### Tuning the band gap of Ga2O3 (R-3c) by share of Ga replaced by Al

The question here concerns Ga2O3 (R-3c): for what share of Ga replaced by Al is its band gap equal to 3.0 eV, within 0.2 eV? I address it with PBE, as implemented in the unnamed code. Calculations are available only at the following settings: 0, 25, 50, 75 and 100 %.

I started the search at 0 %, where the value comes out as 2.4 eV. I began at one end of the range of settings, and the result there was too low. All remaining candidates lie on the opposite side, so the second run uses 25 %. It gives 3.0 eV. The result falls within the tolerance, and two runs were enough to reach it.